# Screening crystals that contain aluminium for a target density

To find a density of 10.577 g/cm³ within 0.300 g/cm³ among 10 crystals that contain aluminium, candidates are calculated one at a time with PBEsol in the unnamed code.

Each candidate's mean atomic mass, already known, is listed in the table.

```
candidate       structure  mean atomic mass (u)
TiNbAl6              Cmmm                    38
TaAlFe2           Heusler                    80
AlGa2In3As3P3          Cm                    69
Al2Ga4As3P3            C2                    54
CeAl3          Cu3Au type                    55
Sc4Al3N7             C2/m                    26
AlIn2AsN2              Pm                    60
AlAu                 R-3m                   112
ZnAlAsS               R3m                    50
AlGa3In2As6          C222                    76
```

Since earlier results for crystals that contain aluminium show that a higher mean atomic mass mostly goes with a higher density, the choice follows this trend.

AlIn2AsN2 comes first and gives 5.880 g/cm³. This is too low, so a crystal with a higher mean atomic mass follows: AlAu (112 u), which gives 11.219 g/cm³. The value exceeds the target, so AlGa3In2As6, with a lower mean atomic mass of 76 u, comes next and gives 5.186 g/cm³. Being too low, the result calls for a higher mean atomic mass. TaAlFe2, with 80 u, gives 10.628 g/cm³. The search therefore ends here, with this crystal as the one sought.